Find the biaxial strain in the (100) plane for which the mean nearest-neighbour distance of IrWO6 (P4/mmm) is 1.8968 Å, to within 0.0008 Å. The mean nearest-neighbour distance comes from PBE calculations in VASP. The available settings are -1, -0.5, 0, +0.5 and +1 %. There are no runs at any other setting.

Starting point: 0 %, which gives 1.9014 Å. The value so far is too high. Since stretching a crystal usually moves its atoms apart, the next setting to try is −1 %, on the side that this points to. It gives 1.8914 Å. On a straight line through the last two results, the target sits at about −0.46 %. At −0.5 %, the nearest setting, we get 1.8964 Å. That is within the tolerance, so the search stops here.